This search looks for the pressure that brings the effective hole mass of RbPbI2Br (Pmmm) to 0.19 mₑ within 0.01 mₑ, using VASP 6.6.1 with PBEsol. Calculations are possible at 0, 2, 4 and 8 GPa, and at no other settings.

To begin, we calculate at 4 GPa. The result is 0.25 mₑ.

We are above the target, but one run does not give us a slope. At 2 GPa, the next run gives 0.30 mₑ.

Drawing a straight line through the last two points puts the target near 6.4 GPa. We run at 8 GPa, the closest setting we can use, and get 0.19 mₑ.

Since the value is within the tolerance, the workflow stops at this point.